Mean nearest-neighbour distance of CaGa2P2 (P6_3/mmc) as a function of biaxial strain in the (0001) plane

Calculations with PBE in VASP are used to find the biaxial strain in the (0001) plane at which CaGa2P2 (P6_3/mmc) attains a mean nearest-neighbour distance of 2.569 Å, to within 0.002 Å. Calculations are available only at the settings 0, +0.8, +1.6 and +2.4 %.

The first run, at 0 %, gives 2.544 Å. It is known that stretching a crystal usually moves its atoms apart. As the result so far is too low, the search moves to +0.8 %, where the value is 2.556 Å. The last two runs, joined by a straight line, point to roughly +1.67 %. At +1.6 %, the closest setting that can be used, the result is 2.568 Å. With the result inside the tolerance, the search is complete after three runs.

The table below collects the runs described above in chronological order.

```
strain (%)  mean nearest-neighbour distance (Å)
0                                         2.544
0.8                                       2.556
1.6                                       2.568
```